Among 16 crystals that contain antimony, a crystal with a density of 3.39 g/cm³ is sought, with a tolerance of 0.10 g/cm³. Each candidate is calculated in turn, using PBE in the unnamed plane-wave code. Each candidate's mean atomic mass is already available. The values are given below.

```
candidate                   mean atomic mass (u)
CdSb2O4 (Pbam)                              60.0
InSb4 (Im-3m)                              120.4
AlGeSbH2 (P-6m2)                            44.7
InSbTe3 (Immm)                             123.9
CuSb (P4/mmm)                               92.7
SbSe2 (P4/mmm)                              93.2
AuSiSb3 (cubic perovskite)                 118.1
Sb5S2 (R-3m)                                96.1
SiSbTe2 (P-3m1)                            101.3
GeSbTe3 (Pmmm)                             115.4
Sb3S2 (P4/mmm)                              85.9
Ge2Sb2Te5 (Cm)                             114.1
Al4BSbP2 (P3m1)                             37.8
In3SbTe2 (P6/mmm)                          120.2
MoSb (zinc blende)                         108.9
Ga4SbAs3 (P-43m)                            78.2
```

Among crystals that contain antimony, a higher mean atomic mass mostly goes with a higher density, as earlier results show. The search uses this to choose the next candidate.

The first calculation is for GeSbTe3. It yields a density of 6.20 g/cm³.

Since the result is too high, CdSb2O4 is chosen next for its lower mean atomic mass of 60.0 u. It yields 5.71 g/cm³.

The result is above the target. The next candidate, Al4BSbP2, has a lower mean atomic mass of 37.8 u and gives 2.93 g/cm³.

A straight line through the last two results puts the target at a mean atomic mass of about 41.5 u. Of the crystals left, AlGeSbH2 comes nearest (44.7 u) and gives 3.37 g/cm³.

With this result, the target of 3.39 g/cm³ is met within the tolerance. The crystal sought has thus been found.